We search 11 crystals that contain lead for an effective electron mass of 0.393 mₑ, within 0.030 mₑ, calculating one candidate at a time with PW91 in VASP 6.6.1. Before these calculations, we relax the crystal structures with PBEsol. Previous calculations supply the band gap for all candidates, which the table shows.

```
candidate    structure  band gap (eV)
Cs2Pb2BrCl5       Cmmm            2.0
Pb8Te4SeS3        R-3m            0.5
Si9GePb2C12       P3m1            1.9
SiSnPb2O6          R-3            1.5
Pb8Te4Se3S        R-3m            0.4
SrHf2PbO6         Amm2            3.5
SrHf2PbS6         Amm2            1.0
Si9Ge2PbC12       P3m1            1.6
Pb3TeSeS          P3m1            0.4
PbSO4           Pmn2_1            4.2
CaPbF4            R-3m            4.6
```

Earlier results for crystals that contain lead show that those with a larger band gap mostly have a larger effective electron mass. We use this to guide the choice.

1. We start with SrHf2PbO6, whose effective electron mass comes out at 0.771 mₑ.
2. Since the value lies above the target, we move to a smaller band gap and take SrHf2PbS6, at 1.0 eV. It yields 0.410 mₑ.

That value matches the target, 0.393 mₑ, and the search ends after two runs.